## A crystal with the wanted ionisation energy among films with (100) faces that contain nitrogen

The question is which of 15 films with (100) faces that contain nitrogen has an ionisation energy of 5.5 eV, within 0.1 eV. I calculate the ionisation energy with PBE in SIESTA, one candidate at a time. The geometries are those relaxed with PBEsol, a separate step with another method.

The table below lists the band gap of each candidate from earlier calculations.

| candidate | crystal structure | film | band gap (eV) |
|---|---|---|---|
| AlGa2As2N(100) | Imm2 | 3.7 Å | 0.5 |
| MgSiN2(100) | Pna2_1 | 7.9 Å | 2.2 |
| ZnGeN2(100) | Pna2_1 | 10.9 Å | 1.2 |
| YSc4N5(100) | C2/m | 18.6 Å | 0.3 |
| La4H3N3(100) | P2/m | 12.0 Å | 1.4 |
| ZnSiN2(100) | Pna2_1 | 7.9 Å | 2.2 |
| Sc3Al2N5(100) | C2/m | 17.6 Å | 0.9 |
| AlGa4N5(100) | I-4 | 3.5 Å | 1.1 |
| YSc2In3N6(100) | – | 10 Å, Y at the surface | 0.3 |
| YSc2InN4(100) | I-4m2 | 4.6 Å | 1.1 |
| CsLaCdN2(100) | Cmc2_1 | 7.4 Å | 0.4 |
| Sc5InN6(100) | C2/m | 14.3 Å | 0.1 |
| CsCNO(100) | Pnma | 3.9 Å | 5.3 |
| Sc2InN3(100) | C2/m | 6.8 Å | 0.7 |
| Ga2PN(100) | Pmn2_1 | 3.5 Å | 2.8 |

I let earlier results for films with (100) faces that contain nitrogen guide the choice. In those, the ionisation energy is mostly higher where the band gap is larger.

First comes AlGa4N5(100). Its ionisation energy is 5.1 eV. Since the result lies below the target, I pick ZnGeN2(100), whose band gap is larger at 1.2 eV. It gives 5.3 eV. Too low, so I move to a larger band gap. La4H3N3(100) has 1.4 eV and comes out at 3.6 eV. The value for La4H3N3(100) moves away from the target, which shows that the band gap is not the whole story. Since the result lies below the target, I pick Ga2PN(100), whose band gap is larger at 2.8 eV. It gives 5.4 eV. This meets the target 5.5 eV within the tolerance, and the search ends with this crystal.